Using SIESTA at the PW91 level, I search for the share of Ag replaced by Au that brings the density of Ag (fcc) to 9.8 g/cm³, with a tolerance of 0.4 g/cm³. Only the settings 0, 25, 50, 75 and 100 % could be computed, so the answer has to be chosen from among them.

The initial run at 75 % gives a value of 15.9 g/cm³. Since the result is too high and one run does not indicate the direction, I add a run at 25 %, which gives 11.9 g/cm³.

I continue in the same direction to 0 %, as the previous step was too short. It gives 9.9 g/cm³. This is close enough to 9.8 g/cm³ to meet the tolerance, and I stopped there.

The following table collects these runs in the order I made them.

```
share replaced (%)  density (g/cm³)
75                             15.9
25                             11.9
0                               9.9
```